# Finding a crystal with a chosen mean nearest-neighbour distance among crystals that contain boron

This part records a search among 12 crystals that contain boron for a mean nearest-neighbour distance of 1.879 Å, within 0.020 Å. Each candidate was calculated on its own with PBE+D3 in Quantum ESPRESSO.

I already had the mean atomic mass of each candidate. The list follows.

```
candidate           mean atomic mass (u)
AlBAsN (P-6m2)                     31.68
AlB3N4 (Pmm2)                      14.43
InBN2 (P-4m2)                      38.41
BN (zinc blende)                   12.41
AlBN2 (P-6m2)                      16.45
BC2N (Pmm2)                        12.21
AlBSbN (P-6m2)                     43.39
GaBSbN (P-6m2)                     54.08
Al2B2AsPN2 (P-6m2)                 26.19
InBSbN (P-6m2)                     65.35
AlBPN (P-6m2)                      20.69
GaBPN (P-6m2)                      31.38
```

I chose candidates using a trend from earlier results for crystals that contain boron. Within this group, a higher mean atomic mass is mostly accompanied by a larger mean nearest-neighbour distance.

1. I calculated GaBSbN first. The result was 2.025 Å.
2. That is too high, so I moved to a crystal with a lower mean atomic mass: AlBSbN, at 43.39 u. It gave 2.005 Å.
3. Too high. I picked AlBAsN next, with a lower mean atomic mass of 31.68 u, and obtained 1.883 Å.

This crystal is the one I was looking for, so the search ends here.